We want to find the strain along [0001] under uniaxial stress at which ZnCO3 (R-3c) has a minimum direct gap of 4.65 eV, give or take 0.01 eV. To do so, we run calculations with WC in GPAW 26.7.0. These calculations start from structures that had already been relaxed, using PBEsol rather than the method applied here. It helps to keep in mind that the calculations cover just -3.6, -2.4, -1.2 and 0 %, and nothing beyond these settings.

At 0 %, the starting point, the result is 4.57 eV. The first run already used a setting at one end of the available range, and its result came out too low. That leaves only settings on one side to try, so the next run uses -1.2 %. It gives 4.60 eV. If the result changed in a straight line, the target would lie at about -3.2 %. The run at -3.6 %, the nearest available setting, gives 4.65 eV. This is close enough to the target of 4.65 eV, so the search stops after three runs.